Here we search for the uniaxial strain along z that brings the volume per atom of TiO2 (anatase) to 11.48 Å³, to within 0.01 Å³. Each trial is a calculation with PBE in the unnamed plane-wave code. Only -3, -2.4, -1.8, -1.2, -0.6 and 0 % are available as settings for the runs, and any answer must be chosen from among them.

To get started, we calculate at 0 % and obtain 11.67 Å³. Since the result so far is too high and since stretching a crystal usually gives it more volume, the sensible next step is -1.2 %. Running it gives 11.53 Å³. A linear estimate from the last two runs points to roughly -1.63 %. The nearest setting we can use is -1.8 %, which gives 11.46 Å³. Here the search ends without a match. The settings -1.8 % and -1.2 % sit next to each other, and the target 11.48 Å³ falls between their results, but both miss it by more than the tolerance allows. The nearest is -1.8 %, which gives 11.46 Å³, and drawing a straight line between the two results suggests the target would be met at about -1.63 %.